The minimum direct gap of crystals that contain hafnium: selection of a crystal with the wanted value

The search covers 8 crystals that contain hafnium, with a target minimum direct gap of 0.6 eV and a tolerance of 0.1 eV. Calculations are made with r2SCAN in the unnamed code, one candidate at a time. Relaxation of the crystal structures had been carried out with LDA in advance.

The mean atomic mass, already known for each candidate, is listed below.

| candidate | mean atomic mass (u) |
|---|---|
| Hf5GeN8 (I-4) | 77 |
| ZrHfO4 (P-4m2) | 56 |
| Zr3HfO8 (P-4m2) | 48 |
| Zr3HfS8 (P-4m2) | 59 |
| SrCaHf4Sn2O12 (I4/mmm) | 64 |
| HfSi2GeSn2N8 (Pm) | 47 |
| HfTiO4 (P-4m2) | 48 |
| Zr3HfSe8 (P-4m2) | 90 |

Among crystals that contain hafnium, a higher mean atomic mass has mostly been found together with a smaller minimum direct gap in earlier calculations, and the search is guided accordingly.

The first candidate is Zr3HfO8, with a minimum direct gap of 4.8 eV. Too high. A higher mean atomic mass is chosen next, that of Zr3HfSe8 (90 u), which yields 0.7 eV. This matches 0.6 eV within the tolerance, so the search is concluded with this crystal.